Using MACE-MPA-0+D3(BJ) in MACE 0.3.16, we calculate the maximum zone-centre phonon frequency without LO shift of 13 crystals of three elements one at a time until one reaches 548 cm⁻¹, within 20 cm⁻¹. For each candidate, the mean atomic mass is known in advance, as the following table shows.

| candidate | structure | mean atomic mass (u) |
|---|---|---|
| AlBiSb2 | P-4m2 | 119.9 |
| Cd3S3O10 | P2_1 | 37.1 |
| GdScO3 | P3m1 | 50.0 |
| NaNbO3 | R3c | 32.8 |
| LiBiO2 | P4mm | 62.0 |
| ZnSnO2 | P3m1 | 54.0 |
| Hf3Si3N8 | R3 | 52.3 |
| Lu3GaO6 | R3 | 69.1 |
| AlGaS3 | C2/m | 38.6 |
| Zn2TeSe | P-4m2 | 84.3 |
| LiCu7O4 | P2/m | 43.0 |
| Sc3In2N5 | R-3m | 43.5 |
| MgZnBr4 | P2/m | 68.2 |

Since earlier results for crystals of three elements show that a higher mean atomic mass mostly comes with a lower maximum zone-centre phonon frequency without LO shift, we choose the next candidate with this in mind.

LiCu7O4 is calculated first, and its maximum zone-centre phonon frequency without LO shift is 829 cm⁻¹.

That is too high, so the next candidate should have a higher mean atomic mass: MgZnBr4, with 68.2 u, which gives 280 cm⁻¹.

A linear estimate based on the last two results gives a mean atomic mass of about 55.9 u, and ZnSnO2, with 54.0 u, is closest among the remaining candidates. Its result is 554 cm⁻¹.

This crystal satisfies the target of 548 cm⁻¹, which ends the search.